The aim is to find, among 11 crystals that contain strontium, one with a maximum zone-centre phonon frequency without LO shift of 236.3 cm⁻¹ to within 20.0 cm⁻¹. Each candidate was calculated in turn with PET-OMat-S in UPET. Previous calculations provide the bulk modulus for every candidate, listed below.

| candidate | structure | bulk modulus (GPa) |
|---|---|---|
| Sr2FeSO6 | Fm-3m | 136.0 |
| K4SrSe2I2 | P4/mmm | 11.2 |
| SrHfC4 | C2/m | 104.8 |
| SrZrZn4Sb4 | P2/m | 49.8 |
| Sr2MgS3 | P-3m1 | 54.3 |
| BaSrSi | half-Heusler | 23.4 |
| Sr2Al2GaGe | Pmm2 | 44.2 |
| Sr2CaMgCu4As4 | C2/m | 62.2 |
| SrAs2O6 | P-31m | 109.6 |
| Sr2MnTeO6 | C2/m | 118.6 |
| SrYbMg4Sb4 | P2/m | 42.1 |

For crystals that contain strontium, earlier results show that a higher bulk modulus mostly goes with a higher maximum zone-centre phonon frequency without LO shift. The choice of candidate follows this. The first candidate is SrAs2O6, with a maximum zone-centre phonon frequency without LO shift of 708.6 cm⁻¹. Too high. A lower bulk modulus should help, so Sr2CaMgCu4As4 (62.2 GPa) comes next, giving 233.1 cm⁻¹. This crystal matches the target of 236.3 cm⁻¹, and the search stops.